Out of 15 crystals of two elements, we want the one with a transverse speed of sound of 4.5 km/s, give or take 0.1 km/s. Each candidate gets its own PBEsol run in the unnamed plane-wave code.

Earlier calculations gave the volume per atom for every candidate. The table lists them.

\begin{tabular}{lr}
\hline
candidate & volume per atom (Å³) \\
\hline
LaPd5 (P6/mmm) & 17.9 \\
Ge7Pb (Pmm2) & 24.8 \\
Lu2O3 (P-4m2) & 14.4 \\
Si3Ge5 (P-43m) & 21.6 \\
AlRu (NiAs type) & 13.7 \\
MoB2 (P6\_3/mmc) & 9.0 \\
FeGe2 (P4/mmm) & 14.1 \\
AlW7 (Cmmm) & 15.6 \\
V3Cu (Pm-3n) & 12.6 \\
Mn4N (Pm-3m) & 10.0 \\
HgTe (zinc blende) & 34.5 \\
Si7Sn (Pm) & 21.5 \\
ZnF2 (Pbcn) & 11.4 \\
HfZn3 (Fm-3m) & 15.5 \\
Rh2Ru (Immm) & 13.4 \\
\hline
\end{tabular}

Here is a useful trend. Among crystals of two elements, when the volume per atom is larger, the transverse speed of sound is mostly lower. Earlier results show this. We follow it.

1. The first run is AlW7, and it gives 2.8 km/s.
2. That's below the target. We go for a smaller volume per atom: MoB2, with 9.0 Å³. Result: 5.7 km/s.
3. Draw a straight line through the last two results. Target at a volume per atom of about 11.7 Å³. So we take ZnF2, whose volume per atom is 11.4 Å³. That gives 2.6 km/s.
4. Linear estimate: a volume per atom of about 9.9 Å³. Closest remaining: Mn4N, at 10.0 Å³. Value: 4.5 km/s.

That is close enough to 4.5 km/s. We are done after four runs.